Finding the pressure that gives MgZnW2O8 (P2) a chosen lattice parameter b

At which pressure does the lattice parameter b of MgZnW2O8 (P2) reach 5.6219 Å within 0.0080 Å? Determined by calculations with PBE in VASP. Of all settings, only 0, 4, 8 and 12 GPa can be used for runs.

At 0 GPa: 5.7804 Å. 8 GPa comes next, because the value is too high and pressure usually shortens the lattice parameters. It yields 5.6681 Å.

By a straight line through the last two runs, the target lies at about 11.3 GPa. Run at 12 GPa, the nearest available: 5.6247 Å. The search is complete after three runs, as this result lies within tolerance.